## Effect of biaxial strain in the (001) plane on the maximum zone-centre phonon frequency without LO shift of In2AsP (P-4m2)

The biaxial strain in the (001) plane at which In2AsP (P-4m2) attains a maximum zone-centre phonon frequency without LO shift of 275 cm⁻¹, within 1 cm⁻¹, is sought through calculations with PBE in Quantum ESPRESSO. Results are available solely for -3, -1.5, 0, +1.5 and +3 %.

Run one, at 0 %, gives 279 cm⁻¹. As the value is too high and the trend unknown, a second run at +3 % yields 271 cm⁻¹. By a straight line through the two latest runs, the target lies at about +1.5 %, so +1.5 % is next, giving 275 cm⁻¹. The target of 275 cm⁻¹ is thus met within the tolerance.